The biaxial strain in the (001) plane that brings the density of TiSi2 (Fddd) to 4.09 g/cm³ ± 0.02 g/cm³ is sought, using PBE in VASP 6.6.1. Calculations can be set up at -1, 0, +1 and +2 % and at no other settings.

Run 1 is at +2 %: 3.93 g/cm³. Stretching a crystal usually lowers its density. As the value is too low, 0 % is the next setting to try. It gives 4.06 g/cm³. The step moved toward the target but fell short, so −1 % is next: 4.14 g/cm³. Look at −1 % and 0 %. No other setting lies between them. The target of 4.09 g/cm³ falls between their results. But both results miss the tolerance. So the search ends with 0 % as the closest, at 4.06 g/cm³. Drawing a straight line between the two results gives about −0.4 %.